This workflow looks for the thickness of a film with (11-20) faces that brings the surface energy of SrMg2As2 (P-3m1) to 0.875 J/m², with a tolerance of 0.001 J/m². The calculations use r2SCAN in the unnamed plane-wave code. Only the settings 4.4, 8.8, 13.2 and 17.6 Å can be computed.

The search starts at 8.8 Å, where the result is 0.865 J/m². The value so far is too low, but one run gives no direction. A second run at 13.2 Å gives 0.873 J/m². The last step helped without going far enough, so the search goes on to 17.6 Å. There the result is 0.875 J/m². This result is within the tolerance, so the search ends here.